## The volume per atom of crystals of space group P-3m1 that contain oxygen and the choice of a candidate

Calculations with r2SCAN+D3(BJ) in the unnamed code are made for one candidate after another, to find which of 13 crystals of space group P-3m1 that contain oxygen has a volume per atom of 10.32 Å³ within 0.20 Å³.

Known values of the mean atomic mass for the candidates are as follows.

```
candidate     mean atomic mass (u)
AlGaAg2O4                     47.1
Mg2SiO4                       20.1
LuInCu2O4                     60.1
GaInCu2O4                     47.0
HfW2O8                        61.3
LaLuAl2O6                     46.4
Ba2SrCaNb2O9                  48.8
ScGaCu2O4                     38.2
BaSrCa2Nb2O9                  42.3
Bi2O3                         93.2
LaScAl2O6                     33.4
LaAl2BiO6                     49.8
MgMn2O8                       23.8
```

Within crystals of space group P-3m1 that contain oxygen, earlier data show that crystals with a higher mean atomic mass mostly also have a larger volume per atom. This is used to direct the search.

The calculation for BaSrCa2Nb2O9, the first candidate, gives a volume per atom of 15.52 Å³. Since the result is too high, MgMn2O8 is chosen next for its lower mean atomic mass of 23.8 u. The result is 13.41 Å³. This is too high, so a crystal with a lower mean atomic mass is taken next: Mg2SiO4, whose mean atomic mass is 20.1 u. It gives 10.28 Å³. With the target at 10.32 Å³, this result is close enough, and the search concludes with this crystal.